For Al4Se3S (P3m1), which biaxial strain in the (0001) plane gives a band gap of 2.440 eV, within 0.020 eV? I find out by running PBE0@PBE calculations in GPAW. Before these calculations, I relaxed the crystal structures with a different method, PBE+D3(BJ). You can choose among -1.5, 0, +1.5 and +3 %, since these are the settings at which runs can be done.

My first run, at 0 %, gives 2.607 eV. This is too high, and one run does not tell me which way to go. So I make a second run at +3 %, which gives 2.405 eV. Since 0 % and +3 % bracket the target, my next run is at +1.5 %, in between. It yields 2.502 eV. No setting reaches the target within the tolerance. The neighbouring settings +1.5 % and +3 % give results on either side of 2.440 eV, but neither is close enough. The closest is +3 %, with 2.405 eV. A straight line between the two results reaches 2.440 eV at about +2.5 %.